Using HSE06@PBE in GPAW, we searched for the biaxial strain in the (001) plane giving a minimum direct gap of 6.704 eV for Si2GeO6 (C2), to within 0.005 eV. The structures had been relaxed beforehand with PBE. The available runs covered -2, -1, 0, +1 and +2 % and no other settings.

The search began at +2 %, with a result of 6.621 eV. With the first run at one end of the range and its value too low, the remaining settings all lay on one side. We ran 0 % next and obtained 6.682 eV. A straight line through the last two runs reached the target at about -0.7 %. The nearest available setting was -1 %, which gave 6.703 eV. That result lay close enough to the target of 6.704 eV, so no further runs were made.